## Finding the biaxial strain in the (110) plane that gives ZnSnP2 (I-42d) a chosen volume per atom

Our target is a volume per atom of 23.27 Å³ for ZnSnP2 (I-42d), within 0.05 Å³. We vary the biaxial strain in the (110) plane and calculate each setting with PBEsol in Quantum ESPRESSO. We treat the settings as a discrete list: 0, +1, +2 and +3 %. A run at any value outside this list is not possible.

We start with 0 % and obtain 22.27 Å³. So far the result is too low. We know that stretching a crystal usually gives it more volume. This points us to +2 %, and the run there gives 22.91 Å³.

A linear estimate from the last two runs points to about +3.1 %. We run at +3 %, the closest setting we have, and get 23.24 Å³. With this value inside the tolerance, the search is complete after three runs.